Finding the biaxial strain in the (001) plane at which AlB2N3 (I-4m2) reaches a target minimum direct gap

Using PBEsol in Quantum ESPRESSO 7.5, we search for the biaxial strain in the (001) plane at which the minimum direct gap of AlB2N3 (I-4m2) equals 3.34 eV within 0.01 eV. The settings you can choose from are -1.6, -0.8, 0, +0.8 and +1.6 %, and nothing in between can be run.

The calculation at +0.8 % comes out at 3.40 eV. That is too high. One run does not show which way to go, so the second run is at -0.8 %. It gives 3.52 eV. A linear estimate based on the last two runs points to about +1.60 %. We take the nearest available setting, +1.6 %, which gives 3.34 eV. This lies within the tolerance of the target, so no further runs are needed.